For AlCuO2 (P6_3/mmc), the biaxial strain in the (0001) plane is varied until the mean nearest-neighbour distance comes within 0.001 Å of 1.863 Å. All runs use rigid-ion Morse in LAMMPS. The settings that can be computed are -1.2, 0, +1.2 and +2.4 %.

The first calculation is done at -1.2 %. It gives 1.854 Å. So far the result is too low. Since stretching a crystal usually moves its atoms apart, the search moves to 0 %. The value there is 1.859 Å.

The next setting comes from a straight line through the last two runs, which gives about +1.0 %. The nearest available choice is +1.2 %. The run there gives 1.863 Å. That is within the allowed distance from 1.863 Å. The search is complete.

The complete set of runs is tabulated here in sequence.

| strain (%) | mean nearest-neighbour distance (Å) |
|---|---|
| -1.2 | 1.854 |
| 0 | 1.859 |
| 1.2 | 1.863 |